# On the biaxial strain in the (110) plane required for a given in-plane stress of AlAgTe2 (I-42d)

The task is to find the biaxial strain in the (110) plane at which the in-plane stress of AlAgTe2 (I-42d) reaches 0.6 GPa, within 0.1 GPa. This is answered by calculations with AM05 in VASP. The settings for which runs can be made are limited to -1.6, -0.8, +0.8 and +1.6 %. Values between or beyond these cannot be calculated.

A first run is made at −1.6 %. It gives −1.3 GPa. The current value is too low. It is known that more stretching needs more tensile stress, so the search continues with −0.8 %, which yields −0.6 GPa. Taking the last two runs and assuming a straight line, the target is expected near +0.57 %. The nearest possible setting is +0.8 %, and it gives 0.6 GPa. This lies within the tolerance of the target value, and no further runs are needed.